We determine the share of In replaced by Ga at which the mean nearest-neighbour distance of InS (single layer) reaches 2.5239 Å to within 0.0090 Å, using MS2 calculations performed with GPAW. In the present work, only the settings 0, 25, 50, 75 and 100 % were accessible to calculation.

An initial calculation at 25 % yields 2.4516 Å.

The value lies below the target. To establish the direction of change, a second run at 50 % is made, giving 2.3829 Å.

The result departed further from the target, so 0 %, on the other side, is tried next. It returns 2.5206 Å.

With this result inside the tolerance, the search is complete after three runs in total.

A summary of all runs, arranged in the order in which they were made, is provided below.

| share replaced (%) | mean nearest-neighbour distance (Å) |
|---|---|
| 25 | 2.4516 |
| 50 | 2.3829 |
| 0 | 2.5206 |